### Finding the share of S replaced by Se at which HfSnS4 (single layer) reaches a set mean nearest-neighbour distance

The task is to find the share of S replaced by Se at which HfSnS4 (single layer) has a mean nearest-neighbour distance of 2.5697 Å, within 0.0060 Å. The runs use PET-MAD-S 1.6+D3(BJ) in UPET 0.3.1. Runs can be done only at 0, 25, 50, 75 and 100 %.

A first calculation at 75 % yields 2.6306 Å.

That is too high, and one run alone does not show which way to go, so a second run is made at 50 %. It gives 2.5953 Å.

A straight line through the last two runs reaches the target at about 32 %. The nearest available setting is 25 %, which gives 2.5707 Å.

Here the result meets the target of 2.5697 Å within the tolerance, and the search is finished.

For reference, here are all the runs in the sequence in which they were made.

| share replaced (%) | mean nearest-neighbour distance (Å) |
|---|---|
| 75 | 2.6306 |
| 50 | 2.5953 |
| 25 | 2.5707 |